We seek the biaxial strain in the (10-10) plane at which Be (hcp) has a mean nearest-neighbour distance of 2.1869 Å. A deviation of 0.0030 Å is accepted. The mean nearest-neighbour distance is calculated with r2SCAN, using the unnamed code. Calculations are available only at the following settings: -1.5, -0.75, 0, +0.75 and +1.5 %.

The first run, at 0 %, gives 2.2129 Å. The current value is too high. We recall that stretching a crystal usually moves its atoms apart. This points to −0.75 % as the next setting, and the calculation gives 2.1991 Å. The last two runs define a straight line. It meets the target at roughly −1.41 %. The closest setting available is −1.5 %, with a result of 2.1856 Å. The target of 2.1869 Å is thus met. The search required three runs.